Searching crystals of space group C2/m for a wanted density

The question is which of 10 crystals of space group C2/m has a density of 5.0 g/cm³, within 0.1 g/cm³. It is answered by calculating the density of the candidates one by one, with SevenNet-l3i5+D3(BJ) in SevenNet. The mean atomic mass of each candidate is already known and is listed in the following table.

```
candidate,mean atomic mass (u)
WMoS4,68.01
ScAlCu2O4,32.88
ScInCu2O4,43.86
ScGaCu2O4,38.22
Hf2SnS6,74.23
Sb4Te3Se3,110.68
ZrHfS4,66.33
Na3Ag2Cl5,46.20
Ca2Ti2MnO8,27.60
SnSeS,76.58
```

The choice of candidates can be guided by earlier results for crystals of space group C2/m. In those, the density was mostly higher when the mean atomic mass was higher.

A value of 6.4 g/cm³ is obtained for Sb4Te3Se3, the first candidate. The result lies above the target. For this reason Hf2SnS6 is taken next, as its mean atomic mass is lower (74.23 u). A value of 5.6 g/cm³ is obtained. If a straight line is drawn through the last two results, the target is expected at a mean atomic mass of about 46.89 u. The closest candidate left is Na3Ag2Cl5 (46.20 u), for which 3.6 g/cm³ is obtained. By a linear estimate through the last two points, a mean atomic mass of about 65.82 u would be needed. Of the candidates not yet calculated, ZrHfS4 comes nearest, at 66.33 u, and its result is 5.0 g/cm³. The target, 5.0 g/cm³, is met within the tolerance, so the search ends with this crystal after four runs.